Selecting from crystals of space group Pmm2 by formation energy

This search covers 13 crystals of space group Pmm2. We seek a formation energy of −3.2248 eV/atom within 0.1000 eV/atom. Each candidate is calculated in turn with PBE in SIESTA 5.4.2. The mean atomic mass is known for every candidate. It is listed below.

| candidate | mean atomic mass (u) |
|---|---|
| Hf11VO24 | 66.62 |
| TaNb3N4 | 64.46 |
| Hf2Ti2CN3 | 63.34 |
| GaIn3Sb3P | 101.30 |
| Co2Ni2PdPt3 | 115.86 |
| Cu7Pd | 68.91 |
| IrMo3 | 120.02 |
| WMoN2 | 76.95 |
| ZrHf2NbO8 | 55.76 |
| Ag3Pd3Sn2 | 110.04 |
| Cd3Pt3Sn2 | 144.99 |
| CoNi2Pt | 92.85 |
| Ni6Sn2BiSb | 92.03 |

For crystals of space group Pmm2, mean atomic mass and formation energy mostly rise together in earlier results. A higher mean atomic mass therefore suggests a higher formation energy.

The first candidate is WMoN2. Its formation energy comes out at −0.4388 eV/atom.

This is too high, so a crystal with a lower mean atomic mass is next: ZrHf2NbO8, with 55.76 u. It gives −3.2133 eV/atom.

This crystal matches the target of −3.2248 eV/atom. No further candidates are needed.